Here is how I looked for the pressure that brings the lattice parameter c of B6AsN5 (Cm) to 6.48 Å, within 0.01 Å. All runs used r2SCAN in VASP. Only 0, 4, 8 and 12 GPa are available as settings for these runs.

First I tried 0 GPa and got 6.54 Å. With the current value too high, and given that pressure usually shortens the lattice parameters, the sensible next step was 4 GPa. It produced 6.51 Å. A linear estimate from the last two runs gives about 8.0 GPa. Running at 8 GPa, the nearest setting available, gave 6.48 Å. With that, the target of 6.48 Å is met within the tolerance, and the search is done.